Matching a required quasiparticle mass enhancement within a set of crystals of space group P6_3/mmc

We are looking for a quasiparticle mass enhancement of 2.10, within 0.08, among 13 crystals of space group P6_3/mmc. The quasiparticle mass enhancement is calculated for one crystal at a time, with PBEsol+DMFT in w2dynamics 1.1.5 on the bands of Quantum ESPRESSO 7.5. A relaxation with PBEsol provided the crystal structures for these calculations. DMFT describes the paramagnet at 600 K.

Earlier calculations give the maximum lasting d-shell moment for each candidate, as listed here.

```
candidate	max. lasting moment of a d shell (μB)
CsNbCl3	0.4
MnCrGe	1.1
CoCN2	0.3
VCuO2	0.7
MnAl2Si	0.2
Co3Mo	0.2
Fe3Ge	1.3
PdCN2	0.2
GaFe3	1.5
Co2Si	0.3
BaNiS3	0.0
TiAg3	0.9
Mn3Pt	0.3
```

For crystals of space group P6_3/mmc, earlier results show the maximum lasting d-shell moment and the quasiparticle mass enhancement mostly rising together, so a larger maximum lasting d-shell moment suggests a larger quasiparticle mass enhancement. That guides our choice.

The first candidate is TiAg3. Its quasiparticle mass enhancement comes out as 1.67. Since the result is too low, MnCrGe comes next. Its maximum lasting d-shell moment of 1.1 μB is larger. The calculation gives 2.11. So this crystal is the one we were looking for.